Among 13 crystals that contain zinc, we seek a minimum direct gap of 1.17 eV, within 0.09 eV. Each trial is one WC calculation in FLEUR MaX-R8.1. A separate method, PBEsol, was used to relax the structures first.

For each candidate, the mean atomic mass is given:

```
candidate  structure  mean atomic mass (u)
Sc2ZnO4       spinel                    31
Mg2ZnCdO4         Pm                    36
Mg3ZnO4         R-3m                    25
Mg3ZnO4        Pm-3m                    25
MgZnO2        Pmn2_1                    30
ZnIn2O4       spinel                    51
CaZn2P2        P-3m1                    47
MgZnO2          P3m1                    30
ZnBeTeSe         R3m                    70
Mg3ZnO4         C2/m                    25
CaZnO2          Pmmn                    34
ZnHgS2          P3m1                    83
Zn3SeS2       P6_3mc                    57
```

For crystals that contain zinc, earlier results show that those with a higher mean atomic mass mostly have a smaller minimum direct gap, so the choice follows mean atomic mass. The first candidate is CaZnO2, with a minimum direct gap of 2.89 eV. To bring the value down, we choose a higher mean atomic mass. ZnBeTeSe has 70 u and gives 1.39 eV. The result is above the target, so we move to a higher mean atomic mass and take ZnHgS2, at 83 u. Result: 0.36 eV. After three runs, the search for 1.17 eV stops without a match. The results and the search rule require a mean atomic mass between 70 u and 83 u, and none of the remaining candidates lies in that interval. The nearest value found was 1.39 eV, for ZnBeTeSe.